## Locating a prescribed minimum direct gap within crystals that contain silicon

There are 9 crystals that contain silicon to choose from. We look for one with a minimum direct gap of 3.5 eV, within 0.1 eV, calculating one candidate at a time with LDA (VWN) in FLEUR MaX-R8.1. A separate relaxation with PBEsol supplied the crystal structures.

For each candidate, the mean atomic mass is known in advance, as listed below.

| candidate | structure | mean atomic mass (u) |
|---|---|---|
| Si5GeN8 | F-43m | 23 |
| CdCuAgSiSe4 | I-4 | 78 |
| Si2GeSnO8 | Immm | 31 |
| SiGe2 | P-3m1 | 58 |
| Si3PbC4 | Pmm2 | 42 |
| MgSiN2 | I-42d | 20 |
| ZrSiC2 | R3m | 36 |
| SiGe | Pmma | 50 |
| ZnSiN2 | P3m1 | 30 |

Among crystals that contain silicon, a higher mean atomic mass has in earlier results mostly gone together with a smaller minimum direct gap. The search draws on this tendency. For Si2GeSnO8, the first candidate, the calculation yields 2.4 eV. The value lies below the target. A lower mean atomic mass is called for, and MgSiN2, at 20 u, gives 3.6 eV. The result falls within the tolerance around the target. This crystal is therefore the one looked for, found after two runs.